# Finding the biaxial strain in the (110) plane at which GaInTe2 (I4/mcm) reaches a given volume per atom

Consider GaInTe2 (I4/mcm). Calculations with PET-MAD-S 1.6 in UPET are used to find the biaxial strain in the (110) plane at which its volume per atom equals 30.1 Å³, to within 0.1 Å³. Only the settings -2, -1, 0, +1 and +2 % are open to calculation, so the search proceeds over this list alone.

Starting at 0 %, we find 30.8 Å³. So far the value is too high. Since stretching a crystal usually gives it more volume, the next setting should lie on the side that corrects this, and we therefore try −2 %, which gives 30.1 Å³. This meets the target: at −2 % the value is 30.1 Å³, after two runs in all.